# Selecting from crystals of four elements by effective hole mass

The question is which of 11 crystals of four elements reaches an effective hole mass of 0.470 mₑ, with a tolerance of 0.100 mₑ. Candidates are calculated individually with LDA in GPAW 26.7.0. Geometries come from a prior relaxation with r2SCAN.

The band gap of each candidate is known from earlier calculations and is listed below.

| candidate | structure | band gap (eV) |
|---|---|---|
| Mg2GaCuSe4 | I-42m | 0.9 |
| Mg2GeSnO6 | Cc | 2.0 |
| ScNbSi2O8 | I-4m2 | 2.9 |
| ScGa2InO6 | P-3m1 | 2.1 |
| ZrSi2GeO8 | P-1 | 2.5 |
| ZrAl2PbO6 | I-42m | 1.9 |
| BeCd2SeS2 | Imm2 | 1.3 |
| HfTi2SiC4 | P3m1 | 0.7 |
| SrZrAl2O6 | I-42m | 2.8 |
| Mg2TiGeO6 | Cc | 3.6 |
| HgPb3Se2S2 | Cm | 0.4 |

To steer the search, the trend from earlier results for crystals of four elements is used. Where the band gap is larger, the effective hole mass is mostly larger as well.

The search starts with ScGa2InO6, which gives 2.058 mₑ.

Since the value is above the target, a crystal with a smaller band gap is chosen next. This is HfTi2SiC4 (0.7 eV), which gives 1.400 mₑ.

The result is too high, so the next candidate has a smaller band gap: HgPb3Se2S2, at 0.4 eV. It gives 0.465 mₑ.

This crystal meets the target, which ends the search.